Which of 11 crystals of space group Amm2 that contain ruthenium has a mean nearest-neighbour distance of 2.65 Å, within 0.02 Å? Candidates are calculated one at a time with MACE-MPA-0 in MACE. The mean atomic mass of each candidate is already known:

| candidate | mean atomic mass (u) |
|---|---|
| TaRuW | 155 |
| Al3NiCuRu | 51 |
| CoRu5Mo2 | 95 |
| TiTaNb2Ru4 | 102 |
| ScZr2Ru3P3 | 69 |
| Sc2ZrRu3P3 | 64 |
| Al5Ru | 39 |
| KScRu2O6 | 38 |
| Ba2Sr2RuMoO8 | 55 |
| PdRu3Si4 | 65 |
| PtRu3Si2Ge2 | 87 |

In earlier results on crystals of space group Amm2 that contain ruthenium, mean atomic masses and mean nearest-neighbour distances mostly rise together, a higher mean atomic mass going with a larger mean nearest-neighbour distance. The search relies on this. First, PtRu3Si2Ge2 is calculated. Its mean nearest-neighbour distance is 2.52 Å. Too low. A candidate with a higher mean atomic mass is next, CoRu5Mo2 (95 u), which gives 2.66 Å. This crystal is the match, found after two runs.